## Matching a wanted formation energy across crystals that contain lead

Which of 14 crystals that contain lead has a formation energy of -0.754 eV/atom, within 0.100 eV/atom? We calculate the formation energy for one candidate at a time, with PBEsol in VASP 6.6.1. The mean atomic mass of every candidate is already known. The table lists it.

```
candidate             mean atomic mass (u)
CuHgPb2O4 (P4/mmm)                      93
ZrHfPb2O6 (R3m)                         78
Ba2Nb3PbO9 (P4/mmm)                     60
Pb4TeSe2S (Pmm2)                       143
Mg8Ge3Pb (Pm-3m)                        52
Sn2Pb3Se2S3 (C2/m)                     111
BaMnPb2 (I4/mmm)                       152
HfTiPb2O6 (P2_1/c)                      74
Ge4SnPb (C2)                           103
CdPbAsP (I2_12_12_1)                   106
YPbPS (P4/mmm)                          90
CdNiPb8 (C222)                         183
BaAg2Pb (R-3m)                         140
Ag2SiPb (P6_3/mmc)                     113
```

Earlier data on crystals that contain lead show a trend. Those with a higher mean atomic mass mostly also have a higher formation energy. We let this trend guide the search. First we calculate Pb4TeSe2S. We get -0.468 eV/atom. This is too high. So we pick a crystal with a lower mean atomic mass: BaAg2Pb, with 140 u. It gives -0.211 eV/atom. Against expectation, BaAg2Pb takes us further from the target. Other factors besides the mean atomic mass matter. We keep searching. We need a lower value, so we move to a lower mean atomic mass. Ag2SiPb has 113 u and gives 0.531 eV/atom. Here the guide does not hold. Ag2SiPb moves away from the target, so the mean atomic mass is not the whole story. We go on. We need a lower value, so we move to a lower mean atomic mass. HfTiPb2O6 has 74 u and gives -2.522 eV/atom. The linear estimate gives a mean atomic mass of about 97 u. Of the crystals left, CuHgPb2O4 lies nearest, at 93 u. We get -0.759 eV/atom. This crystal fits the target of -0.754 eV/atom. We end the search here.